## Selecting by effective electron mass among crystals that contain cadmium

Among 12 crystals that contain cadmium, I wanted to find one with an effective electron mass of 0.381 mₑ, allowing 0.009 mₑ. Rather than calculating all of them, I computed the effective electron mass with PBEsol in the unnamed plane-wave code for one candidate after another.

For each candidate I already have the minimum direct gap from previous calculations, which the following table lists.

| candidate | structure | minimum direct gap (eV) |
|---|---|---|
| ZnCd5SeS5 | P31m | 1.033 |
| Zn5Cd2Se7 | R3m | 0.738 |
| Mg3CdO4 | Pm | 1.728 |
| YInCdO4 | R3m | 1.019 |
| Zn5CdSe2S4 | P3m1 | 1.338 |
| Zn2CdTe2Se | Cm | 0.701 |
| Na6CdBr8 | Fm-3m | 3.345 |
| Sc3ZnGaCdO8 | R3m | 2.683 |
| LiCdAgSiS4 | I-4 | 1.957 |
| Zn3Cd2SeS4 | I-4m2 | 1.206 |
| AlInCdO4 | R3m | 1.115 |
| Mg2ZnCdTe4 | P3m1 | 1.116 |

My choice is guided by earlier results for crystals that contain cadmium, in which those with a larger minimum direct gap mostly also show a larger effective electron mass.

1. The search starts with Zn5Cd2Se7. Its effective electron mass is 0.079 mₑ.
2. As the value is too low, I went on to Na6CdBr8, whose minimum direct gap of 3.345 eV is larger. The calculation gives 0.380 mₑ.

That matches the target of 0.381 mₑ, and the search among the crystals is complete.